I wanted to find the pressure at which Si2GeN4 (R3m) has a lattice parameter a of 5.484 Å (tolerance 0.005 Å), so I ran VASP with r2SCAN at several settings. Any run I do has to be at one of 0, 4, 8 and 16 GPa, as no other settings are possible.

The first calculation was at 0 GPa. It came out at 5.573 Å. The value so far was too high. Since pressure usually shortens the lattice parameters, I knew which side to go to, and the next run at 8 GPa gave 5.525 Å. From a linear estimate based on the last two results, the target should lie near 14.8 GPa. I ran the closest available setting, 16 GPa, and got 5.482 Å. Close enough to the target, so I stopped here.